# Shear strain between [010] and [001] needed for the target mean nearest-neighbour distance of TiPd2PtSi4 (Pm)

The task is to find the shear strain between [010] and [001] giving TiPd2PtSi4 (Pm) a mean nearest-neighbour distance of 2.460 Å, to within 0.001 Å. Runs are done with PET-OMAD-S in UPET 0.3.1. Calculations can be run at 0, +2.25, +4.5 and +6.75 % and at no other settings.

Run 1 at 0 % gives 2.468 Å.

Result of the first run: too high, at the end of the range of settings. The search therefore continues on the one remaining side, with +2.25 %, which gives 2.460 Å. The result meets the target of 2.460 Å within tolerance, and the search is complete.